The aim is to identify, among 15 crystals of space group C2/m, a crystal with a minimum direct gap of 1.39 eV within 0.06 eV, calculating the minimum direct gap of one candidate after another with PW91 in FLEUR. The crystal structures used here had been relaxed beforehand with PBE. The mean atomic mass of every candidate is already known and is listed below.

| candidate | mean atomic mass (u) |
|---|---|
| TiO2 | 26.6 |
| YSc2Al2N5 | 30.3 |
| Sc3AlN4 | 27.2 |
| Bi4PBrO4 | 101.1 |
| Mg6ZnSnSe8 | 60.1 |
| Mg6ZnCdSe8 | 59.7 |
| Bi4PIO4 | 105.8 |
| LiAg3Cl4 | 59.0 |
| Sc2InN3 | 41.1 |
| Y2ScInN4 | 49.2 |
| ScInN2 | 46.9 |
| Bi4PClO4 | 96.6 |
| Ge3SnO8 | 38.7 |
| Ga2O3 | 37.5 |
| YSc6GaN8 | 33.8 |

Within crystals of space group C2/m, previous results suggest that a higher mean atomic mass usually comes with a smaller minimum direct gap, so the mean atomic mass serves as a guide.

Starting with LiAg3Cl4, the calculation gives 1.47 eV. As the result is too high, the search moves to a higher mean atomic mass and takes Mg6ZnSnSe8 (60.1 u), which comes out at 1.44 eV. The search ends with Mg6ZnSnSe8, whose result of 1.44 eV is within the tolerance. It took two runs.